# Chlorine-doped crystals: a search on substitution energy

We look for a crystal among 12 chlorine-doped crystals with a substitution energy of 2.248 eV. A deviation of up to 0.100 eV is accepted. Each candidate is calculated separately with SevenNet 0.13.0 at the SevenNet-l3i5 level. The table below shows the change in volume per atom for each candidate. These values come from earlier calculations.

```
candidate  crystal structure                                                               defect  change in volume (%)
BeSe             zinc blende                                           Cl-doped, cell of 54 atoms                 -0.20
NbN                NiAs type                                           Cl-doped, cell of 36 atoms                  2.29
CdO                rock salt                                           Cl-doped, cell of 32 atoms                  3.27
Y2CO                    R-3m                                           Cl-doped, cell of 28 atoms                  3.35
Bi2SO2                I4/mmm                                           Cl-doped, cell of 25 atoms                  5.16
PtBiTe                 P2_13                                           Cl-doped, cell of 24 atoms                 -0.96
MgZnS2                 P-4m2  Cl-doped, +1.5% biaxial strain in the (001) plane, cell of 32 atoms                  1.05
Cd2HgSe3               I-4m2                                           Cl-doped, cell of 30 atoms                  0.57
CaF2                fluorite                                           Cl-doped, cell of 48 atoms                  2.77
SrCaRu2O6               Amm2                                           Cl-doped, cell of 30 atoms                  3.14
TiO2                      C2                                           Cl-doped, cell of 24 atoms                  0.57
Ba2LaNbO6               C2/m                                           Cl-doped, cell of 30 atoms                  3.49
```

Among chlorine-doped crystals, a larger change in volume per atom mostly goes with a higher substitution energy. This comes from earlier results. It helps us pick the next candidate. The first candidate is Cl-doped MgZnS2. Its substitution energy comes out as 0.149 eV. Too low. We move to a larger change in volume per atom and try Cl-doped Ba2LaNbO6 (3.49 %). The result is 2.296 eV. This is the crystal the search was after. It took two runs to find it.